We looked for a density of states at the Fermi level of 0.296 states/eV per atom, within 0.020 states/eV per atom, among 11 crystals of three elements. One candidate at a time was calculated with LDA in Quantum ESPRESSO 7.5. The following table lists the mean atomic mass, which is known for every candidate.

\begin{tabular}{lrr}
\hline
candidate & structure & mean atomic mass (u) \\
\hline
CsAu4Se3 & P4/mmm & 145 \\
HfWO4 & Cmmm & 71 \\
CsCu4Se3 & P4/mmm & 78 \\
ZrNbN2 & P3m1 & 53 \\
CuAuSn2 & Imm2 & 124 \\
Cu3Ag2Pt & P4mm & 100 \\
TiWO4 & Cmmm & 49 \\
Ag2Au3Pt & P4mm & 167 \\
CsAg4Se3 & P4/mmm & 100 \\
TiNbO4 & P-4m2 & 34 \\
AgAuSn2 & Imm2 & 136 \\
\hline
\end{tabular}

Earlier results for crystals of three elements show that those with a higher mean atomic mass mostly have a lower density of states at the Fermi level. This trend guides the choice of candidates.

The first candidate was CsAg4Se3, with a density of states at the Fermi level of 0.379 states/eV per atom.

Since the value was above the target, we chose a crystal with a higher mean atomic mass. The choice was CuAuSn2, at 124 u, which gave 0.287 states/eV per atom.

It is therefore the crystal that was looked for. The search required two runs.